Among 13 crystals of four elements, I'm looking for one whose Young's modulus comes to 47.47 GPa, within 10.00 GPa. Method: MACE-MPA-0 in MACE, one candidate per run.

From earlier calculations, the volume per atom of each candidate is already known:

```
candidate     structure  volume per atom (Å³)
MgPt6PbO8          Pm-3                  12.4
ZrSnPb2Se6           Cm                  34.8
MgCd3Se2S2         P3m1                  27.5
Y2GaInO6             R3                  13.2
Al4CoPtRu2         Cmmm                  13.4
Bi2Sb2Te3Se3         Pm                  32.3
Si2GeSnO8          Immm                   9.6
Al3In3WO12           R3                  11.3
Na4IrRuO6            C2                  11.8
CoIrSiGe         Pmn2_1                  14.0
HfSi2GeO8           P-1                   9.4
MgGeSeC             R3m                  20.3
LiAgBi2O6           R32                  13.6
```

For crystals of four elements, previous results show the Young's modulus is mostly lower where the volume per atom is larger. We use this to pick the next candidate. I started with Na4IrRuO6, which gives a Young's modulus of 115.38 GPa. The result is above the target, so the next candidate should have a larger volume per atom. CoIrSiGe has 14.0 Å³ and comes out at 204.58 GPa. Against the rule of thumb, CoIrSiGe moved away from the target. Volume per atom is a guide, not the whole story. A larger volume per atom should lower the result. Candidate MgCd3Se2S2 (27.5 Å³) gives 40.73 GPa. This crystal fits the target of 47.47 GPa. The search ends here.